This entry searches 14 crystals of space group P2/m for a shear modulus of 113.7 GPa, within 4.0 GPa. Each candidate is calculated in turn with PET-OMat-S+D3(BJ) in UPET 0.3.1. Earlier calculations provide these values of the mean nearest-neighbour distance:

| candidate | mean nearest-neighbour distance (Å) |
|---|---|
| TaBiBr8 | 2.588 |
| Sc7InN8 | 2.231 |
| TaPBr8 | 2.491 |
| NaLaMg4Sb4 | 2.914 |
| CaSc2Te2Se2 | 2.753 |
| ScAgCl4 | 2.523 |
| MgPb3I8 | 3.103 |
| SnPbI4 | 3.198 |
| BiSbSe2S | 2.819 |
| NaLaMg4P4 | 2.631 |
| YSc2InN4 | 2.277 |
| NaLaMg4As4 | 2.716 |
| Ga4TeSe2S | 2.455 |
| CaYScTe2Se2 | 2.794 |

For crystals of space group P2/m, the shear modulus mostly falls as the mean nearest-neighbour distance rises. Earlier results show this. The choice of the next candidate follows it.

Starting with MgPb3I8 gives 6.7 GPa. The result is below the target. The next candidate should have a smaller mean nearest-neighbour distance. Ga4TeSe2S, at 2.455 Å, gives 16.8 GPa. Below the target. The search turns to Sc7InN8, whose mean nearest-neighbour distance is 2.231 Å, a smaller value. Its result is 145.1 GPa. By a straight line through the last two results, the target lies at a mean nearest-neighbour distance of about 2.286 Å. Among those not yet calculated, YSc2InN4 is closest, with 2.277 Å. Its result is 118.2 GPa. This search ends with no crystal found. It used four runs. The wanted mean nearest-neighbour distance is expected between 2.277 Å and 2.455 Å, based on the results and the search rule. The candidates not yet computed all fall outside that range. The best result is 118.2 GPa, obtained for YSc2InN4.